Target: an effective hole mass of 0.65 mₑ, within 0.02 mₑ, for one of 9 sheets that contain tellurium. Calculations are done one at a time with GLLB-SC in GPAW 26.7.0. Structures used here were first relaxed at the r2SCAN level.

Earlier calculations give the band gap of each candidate:

```
candidate   band gap (eV)
Pb2TeS              2.006
Al4TeSe2S           2.770
Mo4TeSe4S3          1.959
Pt2Te2SeS           1.272
Mo4Te3Se4S          1.780
Ga8Te3SeS4          2.067
In4TeSe2S           2.312
In2TeSe             2.083
Ga4TeSe2S           2.408
```

Among sheets that contain tellurium, a larger band gap mostly goes with a smaller effective hole mass, according to earlier results. The choice follows this. Starting with Pb2TeS, the effective hole mass comes out at 0.35 mₑ. To bring the value up, Pt2Te2SeS is chosen (band gap 1.272 eV, smaller). Result: 0.86 mₑ. Since the value is too high, a crystal with a larger band gap is chosen next. This is Mo4Te3Se4S, with 1.780 eV, and it gives 0.64 mₑ. This is the crystal that was looked for, so the search stops here.